Tuning the volume per atom of Si (diamond) by biaxial strain in the plane normal to [001]

Calculations with PBEsol in the unnamed code were used to determine at which biaxial strain in the plane normal to [001] the volume per atom of Si (diamond) came to 18.97 Å³, within 0.08 Å³. The calculations were restricted to the settings -4.32, -2.62, -1.29, 0, +0.74 and +2.61 %, and no other values were accessible.

At -2.62 %, the first run gave 19.41 Å³.

The value so far was too high. Since stretching a crystal usually gives it more volume, the next run used -4.32 %, which gave 18.99 Å³.

The run at -4.32 % gave 18.99 Å³, which met the target of 18.97 Å³ after two runs in all.